Which of 15 crystals that contain zinc has a formation energy of -1.455 eV/atom, within 0.060 eV/atom? To answer this, the formation energy is calculated for one candidate at a time with PBE+D3(BJ) in CP2K. For each candidate, the mean nearest-neighbour distance is known from earlier calculations and is given here.

```
candidate,structure,mean nearest-neighbour distance (Å)
Zn3SeS2,I-4m2,2.360
K2Zn2O3,P2_1/c,2.151
HgZnTe2,P-4m2,2.709
MgZn5O6,P3m1,1.992
Li2ZnGeO4,C2/m,1.985
BaZnAsI,Pmm2,2.872
ZnCdTe2,I-42d,2.699
ZnHgSe2,P3m1,2.521
Zn2SeS,Pmn2_1,2.363
ZnSnAs2,P3m1,2.522
ZnSnO3,R-3,2.048
ZnHgI4,P-4m2,2.751
SrZnAsI,Pmm2,2.737
Zn4CdTe2S3,R3m,2.411
ZnCdTeSe,Pmm2,2.583
```

Among crystals that contain zinc, a larger mean nearest-neighbour distance has mostly gone with a higher formation energy in earlier results. The choice of candidate follows this.

1. As a starting point, HgZnTe2 is calculated, giving a formation energy of -0.232 eV/atom.
2. This is too high, so a crystal with a smaller mean nearest-neighbour distance comes next: ZnSnO3, whose mean nearest-neighbour distance is 2.048 Å. It gives -1.470 eV/atom.

With this value inside the tolerance, the search is complete after two runs.